Ga2SbAs (P-4m2): finding the biaxial strain in the (100) plane that gives the wanted mean nearest-neighbour distance

Here we look for a biaxial strain in the (100) plane that brings the mean nearest-neighbour distance of Ga2SbAs (P-4m2) to 2.5068 Å. The tolerance is 0.0010 Å. The runs use PET-OMAD-S+D3(BJ) in UPET. The calculations can be done at 0, +0.75, +1.5 and +2.25 %. No other settings are available.

Our first setting is 0 %. It gives 2.4921 Å. With the value too low, we look to what we know: stretching a crystal usually moves its atoms apart. This points to +0.75 %, which gives 2.4990 Å. Using a straight line through the last two runs, we expect the target near +1.60 %. The closest setting is +1.5 %, and it gives 2.5062 Å. This is close enough to the target of 2.5068 Å, and we stop after three runs.